Tuning the strain normal to the plane of NiPdPt2Si4 (Pm) by biaxial strain in the (001) plane

This search determines the biaxial strain in the (001) plane that gives NiPdPt2Si4 (Pm) a strain normal to the plane of -0.711 % within 0.200 %. Each run is a MACE-MPA-0 calculation in MACE 0.3.16. Only the following settings can be computed: -1.5, -0.75, +0.75 and +1.5 %.

A first run at -0.75 % yields 0.784 %. The value so far is too high. Since a crystal that is stretched in a plane usually gets thinner across it, the next setting is +1.5 %, which gives -1.531 %. The last two runs define a straight line that meets the target at about +0.70 %. Running at the nearest available setting, +0.75 %, gives -0.771 %. With this result the target of -0.711 % is met within the tolerance, after three runs in total.